The question is at which pressure the lattice parameter a of In2Se2S (P3m1) reaches 3.8730 Å, within 0.0050 Å. It is answered by PBE+D4 calculations in CP2K 2026.2. Only the settings 0, 1.5, 3 and 6 GPa can be used for the runs.

A starting run at 1.5 GPa yields 3.8964 Å. It is known that pressure usually shortens the lattice parameters. With the current value too high, the search was therefore moved to 3 GPa, which gave 3.8752 Å. The target of 3.8730 Å is reached within the tolerance. No further settings were tried.